The aim was to find which of 11 crystals that contain cadmium had a band gap of 1.02 eV, within 0.07 eV. The band gap was calculated with HSE06@PBE in GPAW, one candidate at a time. Structural relaxation had been carried out earlier with a different method, r2SCAN.

The known values of mean atomic mass for the candidates were:

| candidate | structure | mean atomic mass (u) |
|---|---|---|
| Cd7HgSe8 | P3m1 | 101 |
| Mg2CdHg3S6 | Cm | 80 |
| Cd6TeSe2S3 | Cm | 88 |
| Zn3CdO4 | Cm | 47 |
| Mg2ZnCd3Te6 | C222 | 101 |
| MgZn3Cd2O6 | P1 | 45 |
| Cd4Te3Se | Cm | 114 |
| ZnCd3HgTe4Se | C222 | 119 |
| AlGa3Cd2S8 | C2 | 51 |
| Zn2CdTe3 | Cmc2_1 | 104 |
| CaMg2CdSe4 | Cm | 65 |

Earlier results for crystals that contain cadmium had shown that those with a higher mean atomic mass mostly had a smaller band gap. This guided the choice of candidates.

1. The search started with Mg2CdHg3S6, for which the result was 1.53 eV.
2. This was too high, so a crystal with a higher mean atomic mass came next: Cd7HgSe8, with 101 u. It gave 0.98 eV.

This was the crystal that had been looked for, and the search ended.